Here we search among 12 crystals of space group R-3m for a crystal with a bulk modulus of 214.2 GPa, give or take 7.0 GPa. Each candidate is calculated separately with PBEsol in GPAW.

We can draw on earlier calculations here, since they give the volume per atom of every candidate. The table that follows summarizes them.

| candidate | volume per atom (Å³) |
|---|---|
| CsLaTe2 | 41.67 |
| K4TeSe | 40.03 |
| KYS2 | 24.93 |
| Li4SeS | 16.56 |
| LaTlSe2 | 30.74 |
| ZrAg | 19.12 |
| Lu2HfB6 | 10.46 |
| ScInN2 | 11.81 |
| NaYS2 | 22.06 |
| Ti2CO | 9.81 |
| Ir3Sn2S2 | 17.74 |
| RbYS2 | 26.38 |

To choose among the candidates, we rely on earlier results for crystals of space group R-3m. In those, a larger volume per atom has mostly been accompanied by a lower bulk modulus. For ScInN2, the first candidate, the result is 198.3 GPa. To bring the value up toward the target, we pick a crystal with a smaller volume per atom, namely Ti2CO with 9.81 Å³. It yields 243.6 GPa. Estimate by straight line: volume per atom ≈ 11.11 Å³. Next Lu2HfB6 (10.46 Å³): 213.4 GPa. That is close enough to 214.2 GPa, which makes this crystal the one we wanted. We needed three runs to find it.